We look among 14 crystals of space group Imm2 that contain sulfur for one with a formation energy of −0.3429 eV/atom, within 0.0400 eV/atom. Each candidate is calculated separately with PET-OMat-S+D3(BJ) in UPET 0.3.1.

Below is the mean atomic mass of each candidate, known before the search starts.

```
candidate   mean atomic mass (u)
Zn5TeSeS3                   63.0
VReMo2S8                    57.1
ZnHg4Se3S2                 116.9
Zn2CdSe2S                   72.2
Ba3SrS6                     69.2
Mg5TeSeS3                   42.4
ZnHg2TeS2                  109.7
CsTlP2S6                    59.2
Hg5TeSeS3                  130.6
ZnCd4Se3S2                  81.6
MgZn2Se2S                   57.5
W2TeS3                      98.6
Zn5Te2SeS2                  72.5
Cd5TeSeS3                   86.5
```

Previous results for crystals of space group Imm2 that contain sulfur indicate that the formation energy is mostly higher when the mean atomic mass is higher. That helps us choose among the candidates. For ZnHg4Se3S2, the first crystal we calculate, the formation energy is −0.2773 eV/atom. The value exceeds the target. Next is ZnHg2TeS2, with a lower mean atomic mass, namely 109.7 u. The calculation gives −0.3152 eV/atom. This is the crystal that meets the target of −0.3429 eV/atom, so the search is complete.